Search among crystals that contain lutetium for a crystal with the wanted minimum direct gap

Candidates come from a set of 13 crystals that contain lutetium, and PBEsol calculations in VASP give the minimum direct gap of each in turn until one reaches 2.8 eV, within 0.1 eV.

From earlier calculations, the mean nearest-neighbour distance of every candidate is already known:

| candidate | mean nearest-neighbour distance (Å) |
|---|---|
| LuTaO4 (Pc) | 1.9583 |
| Lu2ScNbO7 (Cm) | 1.9565 |
| LaLuY2O6 (Cm) | 2.2451 |
| LaLuY2O6 (P3m1) | 2.2812 |
| Lu2Te3 (R-3c) | 2.9694 |
| LuHfAlO5 (Amm2) | 1.9787 |
| Lu2YAlO6 (R-3) | 2.0145 |
| Lu3NbO7 (Cmcm) | 2.0593 |
| LuScGaN3 (I4mm) | 2.1448 |
| Lu2HfSiO7 (Cm) | 1.8444 |
| LuAlO3 (R32) | 1.9892 |
| Na2LuAgI6 (Fm-3m) | 3.1583 |
| LuInN2 (I4_1/amd) | 2.3084 |

The choice follows a trend in earlier results for crystals that contain lutetium: where the mean nearest-neighbour distance is larger, the minimum direct gap is mostly smaller.

The search begins with Lu2Te3. Its minimum direct gap comes out at 1.1 eV. To bring the result up toward the target, we choose a smaller mean nearest-neighbour distance: LuInN2 with 2.3084 Å, giving 1.1 eV. Since the value is too low, the next choice is Lu2HfSiO7, with a smaller mean nearest-neighbour distance of 1.8444 Å. The calculation returns 4.5 eV. A linear estimate from the last two results points to a mean nearest-neighbour distance near 2.0764 Å. The closest remaining candidate is Lu3NbO7, at 2.0593 Å, and it yields 2.8 eV. This meets the target of 2.8 eV, and the search stops after four runs.